Worked exercise: using PBE in the unnamed code, determine the pressure for which the change in volume per atom of Zr2Ge2TeO (P4mm) equals -6.46 % to within 0.30 %. Runs are available at 2.5, 5, 7.5 and 10 GPa only, so the answer must be sought among these settings.

Starting at 10 GPa, the result is -7.94 %. With the first run made at a limit of the range and its value too low, settings on only one side are left for consideration. 5 GPa is selected next. The result is -4.47 %.

Drawing a straight line through the two most recent results, we expect the target near 7.9 GPa. We therefore run at 7.5 GPa, the closest setting to hand, and obtain -6.30 %. This meets the target of -6.46 % within the tolerance, and the search ends after three runs.